## Screening crystals that contain titanium for a target mean nearest-neighbour distance

Which of 11 crystals that contain titanium has a mean nearest-neighbour distance of 2.550 Å, within 0.030 Å? Calculations with PBE in Quantum ESPRESSO are run for one candidate at a time. The mean atomic mass of each candidate needs no new calculation. It is given in the table below.

| candidate | structure | mean atomic mass (u) |
|---|---|---|
| LiTiPbH6 | F-43m | 29.78 |
| Ti3Al | Cu3Au type | 42.65 |
| KTiH3 | cubic perovskite | 18.00 |
| TiNbAlC | P6_3mc | 44.94 |
| TiCrC2 | R-3m | 30.97 |
| Ti2V2CN | Pm | 37.27 |
| Ti6PdPt | P4/mmm | 73.59 |
| ZrTiN2 | P2/m | 41.78 |
| ZrTiSi2 | P-6m2 | 48.82 |
| TiNbN2 | P4/mmm | 42.20 |
| Ti4PdSi | P-6m2 | 54.33 |

For crystals that contain titanium, those with a higher mean atomic mass have mostly shown a larger mean nearest-neighbour distance in earlier results. The choice of the next candidate follows this pattern. The first candidate is LiTiPbH6. Its mean nearest-neighbour distance comes out as 1.932 Å. Since the result is too low, a candidate with a higher mean atomic mass is chosen. Ti4PdSi has a mean atomic mass of 54.33 u and gives 2.554 Å. This crystal meets the target of 2.550 Å within the tolerance. Two runs were needed in total.